We search for the share of S replaced by Se that gives MgHgS2 (P-4m2) a lattice parameter c of 5.865 Å within 0.010 Å. The lattice parameter c is calculated with PBEsol in VASP 6.6.1. Only the settings 0, 25, 75 and 100 % are available for calculation.

The first run, at 0 %, gives 5.654 Å.
At the starting setting, which lies at one end of the range, the value came out too low. All remaining candidates lie on one side of this setting. Of these, 75 % was run next. Its result is 5.862 Å.
The target is met within the tolerance. The search ends with this run.